**GaNi2As (Pmc2_1): tuning the in-plane stress through the biaxial strain in the (001) plane**

We seek the biaxial strain in the (001) plane at which GaNi2As (Pmc2_1) has an in-plane stress of -3.8 GPa. A deviation of 0.3 GPa is accepted. The in-plane stress is calculated with PBEsol, using GPAW. The choice of setting is limited. A run can be made at -2, -1, +1 and +2 % only.

The first run, at +2 %, gives 2.6 GPa. So far the result is too high. It is known that more stretching needs more tensile stress. The search therefore moves to -1 %. The value there is -1.7 GPa. On a linear estimate, the target lies at about -2.5 %. The nearest setting we can use is -2 %. There the value is -3.7 GPa. This is within the tolerance. No further run is needed.